# Finding the strain along [001] under uniaxial stress that gives Ge2Sn2Se7S (Cm) a chosen volume per atom

For Ge2Sn2Se7S (Cm), the strain along [001] under uniaxial stress is varied until the volume per atom reaches 23.71 Å³ within 0.01 Å³, with each run calculated by PBE+D3(BJ) in GPAW. The choice is limited to 0, +1, +2 and +3 %, because runs were possible only at these settings.

The first run, at 0 %, gives 23.56 Å³. Up to this point the value was too low. It is known that stretching a crystal usually gives it more volume, so the search moved to +1 % and obtained 23.64 Å³. From a straight line through the last two runs, the target should be reached near +1.9 %. The run at +2 %, the nearest available setting, gives 23.70 Å³. The result lies close enough to 23.71 Å³ to count as a match, and the search stopped here.